Candidates with a given elastic constant C11 from crystals of space group P-3m1

The target is an elastic constant C11 of 131.6 GPa, with a tolerance of 5.0 GPa, among 14 crystals of space group P-3m1. Each candidate is calculated in turn with PBE+D3(BJ) in the unnamed plane-wave code. Each candidate's mean nearest-neighbour distance comes from earlier calculations and is shown in the following table.

| candidate | mean nearest-neighbour distance (Å) |
|---|---|
| ZrTiSe2S2 | 2.5510 |
| Ti2SnS6 | 2.4692 |
| ZnH2O2 | 1.2034 |
| HfSnTe4 | 2.9134 |
| WSnS4 | 2.5008 |
| ZrTiS4 | 2.4882 |
| HfSeS | 2.6051 |
| Sc2SeS2 | 2.4509 |
| Zr3PtSe8 | 2.6231 |
| HfTiS4 | 2.4800 |
| In2SeS | 2.5972 |
| Hf3Se2S4 | 2.5836 |
| TaWS4 | 2.4358 |
| NbSnS4 | 2.5223 |

Earlier results for crystals of space group P-3m1 show that those with a larger mean nearest-neighbour distance mostly have a lower elastic constant C11. This guides the choice of candidates.

1. A first calculation for Ti2SnS6 yields an elastic constant C11 of 142.9 GPa.
2. The result exceeds the target. Moving to a larger mean nearest-neighbour distance, the next candidate is Hf3Se2S4 (2.5836 Å), which gives 128.2 GPa.

This crystal is the one that was looked for, found after two runs.